Which of 8 crystals of space group I-4m2 has an effective electron mass of 1.3 mₑ, within 0.1 mₑ? We calculate the effective electron mass for one candidate at a time, with LDA in GPAW. Before these calculations, the structures had been relaxed with PBEsol.

Past calculations have worked out the band gap for each of these crystals. The table below collects them.

| candidate | band gap (eV) |
|---|---|
| YTaGe2O8 | 3.58 |
| KLiZnTe2 | 1.37 |
| KLiHgTe2 | 0.43 |
| YTaSi2O8 | 3.38 |
| AlIn2P3 | 1.16 |
| NbInSiGeO8 | 2.89 |
| KLiMgTe2 | 1.94 |
| BaCu4PbO4 | 1.40 |

A rule of thumb guides the next pick. In earlier results for crystals of space group I-4m2, those with a larger band gap mostly have a larger effective electron mass.

For YTaGe2O8, the first candidate, the effective electron mass is 1.5 mₑ.

Too high. YTaSi2O8 has a smaller band gap, namely 3.38 eV, so it comes next. It gives 1.8 mₑ.

YTaSi2O8 breaks the rule of thumb. Its result is further from the target. Other things besides the band gap matter. The search continues. To bring the value down, we need a smaller band gap. NbInSiGeO8 has 2.89 eV and gives 1.3 mₑ.

This crystal is the one that was sought, and the search stops.